We calculate the gap between filled and empty levels of ScAl2Ga3N6 (Cm) with PBEsol in VASP 6.6.1 at several values of the share of N replaced by C until it equals 0.0 eV within 0.1 eV. Runs are possible only at 0, 5.56, 8.33 and 16.67 %.

First, at 0 %, the result is 2.7 eV. Since the first run, at an end setting, already gave a value that is too high, only one side is left. Next: 5.56 %, giving 0.6 eV. A linear estimate puts the target at about 7.1 %, so 8.33 % is next and gives 0.4 eV. The last two runs, joined by a straight line, point to about 13.9 %. At 16.67 %, the closest available, the result is 0.0 eV. The result is close enough to 0.0 eV, so the search is complete after four runs.

Each run described so far appears below, first to last.

| share replaced (%) | gap between filled and empty levels (eV) |
|---|---|
| 0 | 2.7 |
| 5.56 | 0.6 |
| 8.33 | 0.4 |
| 16.67 | 0.0 |